The task is to find, among 12 crystals with the zinc-blende structure, one whose bulk modulus is 159.7 GPa, within 6.0 GPa. I calculate candidates one by one with LDA in CP2K 2026.2. The volume per atom of each candidate is known from earlier calculations and appears in the table below.

| candidate | volume per atom (Å³) |
|---|---|
| InAs | 27.644 |
| GaN | 11.225 |
| CuO | 10.837 |
| BP | 11.318 |
| AlP | 20.001 |
| AlSb | 28.378 |
| GaSb | 27.760 |
| HgS | 24.792 |
| GaP | 19.714 |
| InP | 24.900 |
| ScN | 13.850 |
| MoC | 12.343 |

Among crystals with the zinc-blende structure, a larger volume per atom mostly goes with a lower bulk modulus, according to earlier results. That guides which candidate I try.

For HgS, the first candidate, the bulk modulus comes out at 65.0 GPa.

Since the result lies below the target, I pick MoC, whose volume per atom is smaller at 12.343 Å³. It gives 271.0 GPa.

Going by a straight line through the last two results, the target lies near a volume per atom of 19.069 Å³. The closest remaining candidate is GaP, at 19.714 Å³, which gives 89.9 GPa.

The value is too low. Next is ScN, with a smaller volume per atom of 13.850 Å³, and it gives 159.0 GPa.

That is within the tolerance, so this is the crystal the search was for.